My aim was a crystal with a longitudinal speed of sound of 6.2 km/s, within 0.1 km/s, chosen from 12 crystals that contain vanadium. I calculated each candidate's longitudinal speed of sound in turn with MACE-MPA-0 in MACE. I started from the known mean atomic mass of each candidate:

| candidate | structure | mean atomic mass (u) |
|---|---|---|
| TaVO4 | P-42_1m | 49.31 |
| V3CrMoN5 | P3m1 | 37.08 |
| V4Ni4Si3Pb | P-43m | 60.83 |
| Zr3VCN3 | Amm2 | 47.33 |
| HfTa2NbV2C4 | Pc | 78.32 |
| Ta2VC3 | P-3m1 | 74.81 |
| TiVCo6N2 | Fm-3m | 48.04 |
| VMnC2 | P-6m2 | 32.48 |
| ZrTaVSi6 | P2 | 54.63 |
| VAlCo2 | Heusler | 48.95 |
| HfVWC2 | R3m | 87.46 |
| TaV2N3 | P-6m2 | 54.14 |

Earlier results offer a useful hint for crystals that contain vanadium. Those with a higher mean atomic mass mostly have a lower longitudinal speed of sound, so I chose with that in mind. The search opens with V3CrMoN5, whose longitudinal speed of sound turns out to be 8.1 km/s. The value is too high, so the next candidate has a higher mean atomic mass: Ta2VC3, at 74.81 u, giving 7.1 km/s. Since the value is too high, I chose HfVWC2, with a mean atomic mass of 87.46 u, which is higher. The result is 5.7 km/s. By a straight line through the last two points, the target should lie at a mean atomic mass near 82.94 u. I chose HfTa2NbV2C4 (78.32 u) and got 6.2 km/s. The result for HfTa2NbV2C4 is 6.2 km/s, close enough to 6.2 km/s, after four runs in total.